The aim here is to find the biaxial strain in the (001) plane at which TiCoSb (half-Heusler) has a refractive index of 4.43, within 0.01. The refractive index was calculated with PBEsol in VASP. Runs could be performed only at -1.2, 0, +1.2 and +2.4 %.

We started at +2.4 %, which gives 4.52. Because the first run was made at an extreme setting and its value came out too high, the search can move in one direction only. With +1.2 %, the result is 4.48.

A straight line through the last two runs reaches the target at about −0.3 %. The nearest available setting is 0 %, which gives 4.45. The linear estimate based on the last two runs is about −0.8 %. At −1.2 %, the nearest setting available, the result is 4.43. This value is close enough to the target of 4.43, and no further runs are needed.

For reference, every run discussed so far is collected in the following table in the order it was made.

| strain (%) | long-wavelength refractive index |
|---|---|
| 2.4 | 4.52 |
| 1.2 | 4.48 |
| 0 | 4.45 |
| −1.2 | 4.43 |